Among 9 crystals of space group P4/nmm, a maximum zone-centre phonon frequency without LO shift of 336.6 cm⁻¹ (tolerance 9.0 cm⁻¹) is sought. Each candidate is calculated in turn with r2SCAN+rVV10 using VASP. Earlier calculations give the volume per atom of each candidate:

\begin{tabular}{lr}
\hline
candidate & volume per atom (Å³) \\
\hline
HfSiSe & 18.0 \\
SnSe & 27.9 \\
HfSiS & 16.4 \\
SnS & 25.3 \\
PbS & 25.9 \\
CuBr & 21.4 \\
SnO & 17.2 \\
HfSiTe & 22.1 \\
PbSe & 28.5 \\
\hline
\end{tabular}

Earlier results for crystals of space group P4/nmm show that those with a larger volume per atom mostly have a lower maximum zone-centre phonon frequency without LO shift. This guides the choice.

First calculated: HfSiS, at 367.1 cm⁻¹. This is too high, so the next candidate has a larger volume per atom: HfSiSe, with 18.0 Å³. It gives 341.9 cm⁻¹. The target value 336.6 cm⁻¹ is met by this crystal, and the search stops.